## Locating the strain along [11-20] under uniaxial stress at which Te (P3_121) reaches a target uniaxial stress

The question here is at which strain along [11-20] under uniaxial stress the uniaxial stress of Te (P3_121) reaches 0.249 GPa, within 0.050 GPa. We answer it with PBE+D3(BJ) calculations in Quantum ESPRESSO. Keep in mind that calculations can be run only at -1.5, -0.75, +0.75 and +1.5 %, so the answer has to be one of these settings.

The first run, at +1.5 %, gives 0.461 GPa. The result so far is too high, and more stretching needs more tensile stress. On that basis the search continues with -0.75 %, which returns -0.264 GPa. A linear estimate from the last two runs puts the target near +0.84 %. We run at +0.75 %, the closest setting available, and get 0.242 GPa. That is within tolerance: +0.75 % gives 0.242 GPa, against a target of 0.249 GPa.